For Zn2GeSnO6 (R3), the question is which biaxial strain in the (0001) plane brings the density to 6.60 g/cm³ within 0.01 g/cm³. Calculations with PET-OMAD-S in UPET 0.3.1 were used to find out. It should be said that runs could only be carried out at -2, -1, 0, +1 and +2 %, and no intermediate settings were considered.

The search began with a run at 0 %, giving 6.52 g/cm³. It is known that stretching a crystal usually lowers its density. As the result up to this point was too low, this pointed towards -2 %, which gave 6.67 g/cm³. A linear estimate from the last two runs puts the target at roughly -1.1 %, so the next run was at -1 %, the closest setting available. It gives 6.60 g/cm³. This lies close enough to the target of 6.60 g/cm³, and the search was therefore stopped after three runs.

The following table brings together all of the runs, listed in the order they were completed.

```
strain (%),density (g/cm³)
0,6.52
-2,6.67
-1,6.60
```